In this exercise, the mean nearest-neighbour distance of 11 crystals that contain indium is calculated one candidate at a time, using PBEsol in the unnamed code, until one comes within 0.020 Å of 2.570 Å. The following table gives the known mean atomic mass for each candidate.

| candidate | structure | mean atomic mass (u) |
|---|---|---|
| Al2InAs2P | I-4m2 | 58.3 |
| Al2Ga3InAsN5 | P3 | 43.6 |
| In3Sb2P | P3m1 | 103.2 |
| In2AuSn | P-6m2 | 136.3 |
| Al5InAs6 | P31m | 58.3 |
| In4PIO4 | C2/m | 68.1 |
| AlGa2In2P5 | Cm | 55.1 |
| AlIn4P5 | R3m | 64.1 |
| AgInTe2 | R3m | 119.5 |
| Sc2AlIn2N5 | Cm | 41.7 |
| AlGaInAs2P | Cc | 65.4 |

For crystals that contain indium, previous calculations suggest that the mean atomic mass and the mean nearest-neighbour distance tend to rise together. We choose the next candidate on that basis. First, Sc2AlIn2N5 is calculated, giving a mean nearest-neighbour distance of 2.171 Å. Since the value is too low, we try In3Sb2P, whose mean atomic mass is higher at 103.2 u. The result is 2.682 Å. The value lies above the target, and the next choice is therefore In4PIO4, with a lower mean atomic mass of 68.1 u. Its result is 2.275 Å. After three runs, the search stops without a match. Judging by the results so far and the rule that guided the search, the crystal we want should have a mean atomic mass between 68.1 u and 103.2 u, but none of the untried candidates falls in that range. The closest result was that of In3Sb2P, at 2.682 Å.